**Finding the strain along [010] under uniaxial stress at which ZnGeAsP (I2_12_12_1) reaches a target uniaxial stress**

The uniaxial stress of ZnGeAsP (I2_12_12_1) depends on the strain along [010] under uniaxial stress. Using PBE in VASP 6.6.1, we search for the setting that brings it to -0.84 GPa, within 0.20 GPa. Calculations can be carried out only at the following settings: -2, -1, +1 and +2 %.

The run at -2 % serves as a starting point and gives -1.53 GPa. The value obtained so far is too low. Since more stretching needs more tensile stress, the next run uses +1 %, which gives 0.79 GPa.

A linear estimate from the last two runs places the target near -1.1 %. We therefore run at -1 %, the closest setting available, and obtain -0.77 GPa. With this value the target of -0.84 GPa is met within the tolerance, and the search is finished.